**Determination of the biaxial strain in its plane that yields a target band gap in NbReS4 (single layer)**

This section determines the biaxial strain in its plane at which the band gap of NbReS4 (single layer) equals 0.90 eV to within 0.02 eV, using LDA calculations in Quantum ESPRESSO. The calculations were performed on structures relaxed beforehand with PBE. Runs can be performed at 0, +0.8, +1.6 and +2.4 % and at no other settings.

The first run, at 0 %, gives 1.21 eV.

The search began at an extreme of the available settings. The value obtained there was too high, which leaves only settings on one side. Of these, +1.6 % is taken next and gives 0.89 eV.

With this result inside the tolerance, the search ends.

The setting at which the value would be exactly 0.90 eV is estimated by interpolation as about +1.550 %.